For ZnCdCl4 (C2/m), I'm looking for the shear strain between [010] and [001] that gives a mean nearest-neighbour distance of 2.4962 Å ± 0.0008 Å, using PBE+D3(BJ) in GPAW. The runs are limited to the following settings: 0, +1.5, +3 and +4.5 %.

Starting at +1.5 % gives 2.5018 Å. That's too high, and one run doesn't show which way to go, so the next is at +3 %. It gives 2.4965 Å. Close enough to the target of 2.4962 Å. Done after two runs.